The task was to set the biaxial strain in its plane so that MoTeS (single layer) had a band gap of 1.12 eV, within 0.02 eV. Calculations with PBE+SOC in FLEUR MaX-R8.1 answered it. We did not relax the structures here. That had been done earlier with PBE. The available settings were -2, -1, 0, +1 and +2 %. No others could be used.

First we tried 0 %. That gave 0.99 eV.

The result fell short. We needed a second point, so we ran at +1 %. The value was 0.82 eV.

The linear estimate from the last two runs was about −0.8 %. The nearest setting we could use was −1 %. There the value was 1.11 eV.

The target was 1.12 eV, and this result fell within the tolerance. The search ended.